# Biaxial strain in the (001) plane needed for the target band gap of Si2GeO6 (C2)

We look for the biaxial strain in the (001) plane at which Si2GeO6 (C2) has a band gap of 4.878 eV, within 0.008 eV. All runs use PW91 in GPAW 26.7.0. The crystal structures were relaxed beforehand with PBEsol. Calculations can be run at -2.4, -1.2, 0, +1.2 and +2.4 % and at no other settings.

Starting at 0 % gives 4.840 eV. This falls short of the target. To learn the direction, we run at +2.4 % and get 4.751 eV. A linear estimate from the last two runs puts the target near -1.0 %. We run at -1.2 %, the closest available setting, and get 4.880 eV. This is close enough to the target, and the search ends after three runs.